Finding a crystal with a set effective hole mass among crystals of two elements

Question: which of 9 crystals of two elements reaches an effective hole mass of 0.30 mₑ, within 0.01 mₑ? I compute candidates one by one using optB88-vdW in VASP.

For each candidate, the minimum direct gap is already known from earlier calculations:

| candidate | structure | minimum direct gap (eV) |
|---|---|---|
| ZnS | zinc blende | 1.967 |
| GaN | wurtzite | 1.758 |
| CaSe | rock salt | 2.984 |
| CaS | rock salt | 3.160 |
| MgS | rock salt | 3.796 |
| TiO2 | I4_1/amd | 2.390 |
| AlSb | zinc blende | 1.252 |
| Si3Ge2 | R-3m | 0.883 |
| HfSe2 | CdI2 type | 1.422 |

I rely on a trend from earlier results for crystals of two elements: those whose minimum direct gap is larger mostly have an effective hole mass that is larger.

The first candidate is GaN, and its effective hole mass comes out as 0.43 mₑ. Above the target, so the next candidate should have a smaller minimum direct gap. HfSe2, at 1.422 eV, gives 0.30 mₑ. The result is close enough to 0.30 mₑ. I take this crystal as the answer.